Strain along [100] under uniaxial stress required for a target transverse strain in Ti3TaSi4 (Pmmm)

The aim is the strain along [100] under uniaxial stress at which Ti3TaSi4 (Pmmm) has a transverse strain of -0.43 %, within 0.06 %. Runs with PBEsol in VASP are used to find it. The available settings are limited to -1.6, -0.8, +0.8 and +1.6 %.

The run at -1.6 % comes first and gives 0.54 %. It is known that a crystal that is stretched in one direction usually shrinks across it. The value so far being too high, +0.8 % was chosen next and gave -0.27 %. A linear estimate from the last two results puts the target near +1.27 %. The closest setting is +1.6 %, which gives -0.55 %. The target of -0.43 % falls between the results of the neighbouring settings +0.8 % and +1.6 %. No setting lies between them, and neither result is within the tolerance. +1.6 % gives the closest value, -0.55 %. Linear interpolation estimates the crossing at about +1.26 %.